The goal is an electron affinity of 4.436 eV, within 0.040 eV, among 9 films that contain sulfur. We calculate candidates one by one with LDA in GPAW. We take the structures from an earlier relaxation with HSE06. For each candidate, we already know the band gap from previous calculations. The table collects these values.

```
candidate       crystal structure    film  band gap (eV)
MgS(11-20)               wurtzite  10.1 Å          3.171
AgSbS(100)                   Pnma  18.5 Å          0.205
BeAg2SnS4(100)                I-4  14.1 Å          1.299
Ba2SrS3(010)                 Immm   9.3 Å          2.050
Sc2TeS2(010)                 Immm   5.1 Å          1.606
Cu2SiS3(110)               Cmc2_1  16.3 Å          1.448
CdHgS2(100)                Pna2_1   3.6 Å          1.445
Bi2SO2(001)                  Pnnm   9.5 Å          0.323
ZnAlPS(11-20)                 R3m   9.6 Å          1.758
```

The choice of candidates follows earlier results for films that contain sulfur, in which those with a larger band gap mostly show a smaller electron affinity.

Our first calculation, for Ba2SrS3(010), yields 2.478 eV. Since the value is too low, we try AgSbS(100), which has a smaller band gap (0.205 eV). It gives 4.669 eV. A straight line through the last two results puts the target at a band gap of about 0.401 eV. Of the crystals left, Bi2SO2(001) comes nearest, with 0.323 eV. It gives 4.409 eV. This crystal matches the target of 4.436 eV, and the search ends.